**Finding the pressure that gives a target volume per atom for CoSi2 (fluorite)**

For CoSi2 (fluorite), I searched for the pressure that gives a volume per atom of 12.22 Å³ within 0.05 Å³, using r2SCAN in GPAW 26.7.0. There are no runs outside 0, 5, 10 and 15 GPa, so intermediate settings cannot be checked.

Starting at 0 GPa gives 12.63 Å³. The value so far is too high. Since pressure lowers the volume per atom, the next setting to try is 10 GPa, which gives 12.06 Å³. From a linear estimate the target lies at about 7.2 GPa, so next is 5 GPa, the closest available. It gives 12.33 Å³. Neither 5 GPa nor 10 GPa gets within the tolerance, although the two are neighbours and their results enclose 12.22 Å³. Closest: 5 GPa (12.33 Å³). If the value varied linearly between them, the target would be reached at about 7.0 GPa.